Which of 10 crystals of three elements has a volume per atom of 11.2 Å³, within 0.5 Å³? The volume per atom is calculated for one candidate at a time with PBEsol in the unnamed code. Each candidate's mean atomic mass is already available, as listed here.

| candidate | mean atomic mass (u) |
|---|---|
| Sc2BC2 (I4/mmm) | 24.9 |
| GeSn3O8 (P312) | 46.4 |
| MgSn3O4 (P-1) | 55.6 |
| Cs2PtI4 (P4/mmm) | 138.4 |
| CoPt2Rh (C2/m) | 138.0 |
| AlB2N3 (Cmc2_1) | 15.1 |
| TiNbAl2 (I-4m2) | 48.7 |
| Nb4CN3 (Pm-3m) | 53.2 |
| BaNb6O16 (Amm2) | 41.3 |
| IrGeP (Pmn2_1) | 98.6 |

Among crystals of three elements, a higher mean atomic mass has mostly gone with a larger volume per atom in earlier results, and the search uses this.

For MgSn3O4, calculated first, the result is 17.1 Å³. This is too high, so a crystal with a lower mean atomic mass is next: BaNb6O16, with 41.3 u. It gives 13.0 Å³. Based on a straight line through the last two values, the target lies at a mean atomic mass of approximately 35.0 u. The closest candidate not yet calculated is Sc2BC2, at 24.9 u, and its result is 11.5 Å³. Its value matches the target of 11.2 Å³ within the tolerance, so this is the crystal the search looked for.